### Which of the crystals that contain titanium reaches the target mean nearest-neighbour distance

Which of 9 crystals that contain titanium reaches a mean nearest-neighbour distance of 2.4999 Å within 0.0100 Å? We answer this by calculating each candidate in turn with SevenNet-l3i5+D3(BJ) in SevenNet 0.13.0.

Each candidate comes with a known mean atomic mass, listed below.

| candidate | structure | mean atomic mass (u) |
|---|---|---|
| TiSiO4 | R-3m | 23.32 |
| NaTi2BiO6 | P4mm | 42.37 |
| CaTiO3 | P4mm | 27.19 |
| CaTi2PbO6 | P4mm | 43.90 |
| HfTiZn2O6 | R3 | 45.31 |
| TiSnS4 | P-3m1 | 49.14 |
| CaZrTiPbO6 | I-4 | 48.24 |
| HfTi3O8 | Cmmm | 37.51 |
| Hf2TiSiO8 | I-4m2 | 46.74 |

Earlier work on crystals that contain titanium shows the mean nearest-neighbour distance mostly rising together with the mean atomic mass, so candidates with a higher mean atomic mass are expected to have a larger mean nearest-neighbour distance.

The search starts with HfTiZn2O6 and yields 1.9653 Å. The result falls short of the target. We therefore pick TiSnS4, whose mean atomic mass is higher at 49.14 u, and obtain 2.5002 Å. This crystal meets 2.4999 Å, and the search concludes.